This section describes a search: at which strain along [001] under uniaxial stress does the uniaxial stress of Hf2GeN4 (I-42d) come to 5.5 GPa, within 0.6 GPa? The calculations were done with PET-OMAD-S+D3(BJ), using UPET 0.3.1. We can run the calculation at -2.4, -1.2, +1.2 and +2.4 %, and at no other setting.

The search begins at −2.4 %, with a result of −7.0 GPa. The result so far is too low, and more stretching needs more tensile stress. On that basis the search continues with −1.2 %, which returns −3.3 GPa.

From the last two runs, a linear estimate gives about +1.7 %. At +1.2 %, the nearest available setting, the result is 2.8 GPa. A straight line through the last two runs reaches the target at about +2.3 %. The nearest available setting is +2.4 %, which gives 5.5 GPa. This meets the target of 5.5 GPa within the tolerance, so no further runs are needed.